At which biaxial strain in the (001) plane does the volume per atom of HfSi2SnO8 (Pm) reach 10.136 Å³, within 0.010 Å³? This is answered with CHGNet 0.3.0+D3(BJ) calculations in the chgnet package. The available settings are limited to 0, +1, +2 and +3 %.

Run 1 at 0 % yields 10.055 Å³. Stretching a crystal usually gives it more volume. With the value too low, the next run uses +2 % and gives 10.207 Å³. A straight line through the last two runs reaches the target at about +1.1 %. The nearest available setting, +1 %, gives 10.129 Å³. The target is 10.136 Å³, and this result is within tolerance. The search ends after three runs.

The table gives every run in chronological order.

```
strain (%)  volume per atom (Å³)
0                         10.055
2                         10.207
1                         10.129
```